Searching among crystals with the bcc structure for a wanted elastic constant C12

Which of 8 crystals with the bcc structure has an elastic constant C12 of 168.1 GPa, within 6.0 GPa? We calculate the elastic constant C12 with r2SCAN in the unnamed code, one candidate at a time. The table below lists the volume per atom of each candidate, taken from earlier calculations.

```
candidate  volume per atom (Å³)
Sr                         55.7
Ag                         17.4
Na                         37.7
Ba                         65.0
Li                         21.0
Cr                         11.3
Ru                         13.9
Cu                         11.5
```

For crystals with the bcc structure, earlier results suggest that a larger volume per atom usually goes with a lower elastic constant C12. This helps us decide which candidate to try. The first candidate is Ba, and its elastic constant C12 comes out as 6.3 GPa. Since the value falls short, we look for a smaller volume per atom. Na has 37.7 Å³, and its result is 7.2 GPa. To bring the value up toward the target, we try Cu, with a smaller volume per atom of 11.5 Å³. The result is 164.4 GPa. This is within the tolerance of the target, so this crystal is the one we were looking for.